The band gap of K2Te (antifluorite) depends on the pressure. The aim is a value of 2.79 eV, within 0.02 eV. The runs use revTPSS in VASP 6.6.1. Calculations are available only at 0, 1.5, 3 and 4.5 GPa.

The search starts at 1.5 GPa. The result is 2.65 eV. The value so far is below the target. The direction of change is not yet known. A second run at 4.5 GPa gives 2.88 eV. A linear estimate from the last two runs puts the target near 3.3 GPa. The closest setting that can be used is 3 GPa. The run there gives 2.78 eV. The result matches the target of 2.79 eV within the tolerance. No further run is needed.